Out of 8 phosphorus-doped crystals that contain boron, we look for one with a substitution energy of 2.666 eV, within 0.200 eV, and compute the substitution energy one candidate at a time with PET-MAD-S 1.6 in UPET 0.3.1.

From earlier calculations we already have the change in volume per atom of each candidate, and we put them in a table.

| candidate | crystal structure | defect | change in volume (%) |
|---|---|---|---|
| WB3 | R-3m | P-doped, cell of 32 atoms | 2.668 |
| TiB | Pnma | P-doped, cell of 32 atoms | 1.518 |
| Mn2B | I4/mcm | P-doped, cell of 24 atoms | 2.311 |
| YB4 | P4/mbm | P-doped, cell of 40 atoms | 2.175 |
| Mo5SiB2 | I4/mcm | P-doped, cell of 32 atoms | 1.436 |
| YB6 | Pm-3m | P-doped, cell of 56 atoms | 2.478 |
| MgB2 | P6/mmm | P-doped, cell of 72 atoms | 1.707 |
| AlB2 | P6/mmm | P-doped, cell of 72 atoms | 2.034 |

If we look at earlier results for phosphorus-doped crystals that contain boron, a larger change in volume per atom mostly comes with a higher substitution energy. We choose the next candidate with that in mind.

First up is P-doped TiB. It comes out at -0.756 eV. That is too low, so we pick a crystal with a larger change in volume per atom: P-doped Mn2B, at 2.311 %, which gives 0.520 eV. That lands too low. We choose P-doped WB3, which has a larger change in volume per atom of 2.668 %, and get 2.856 eV. This crystal fits 2.666 eV, and the search ends here after three runs.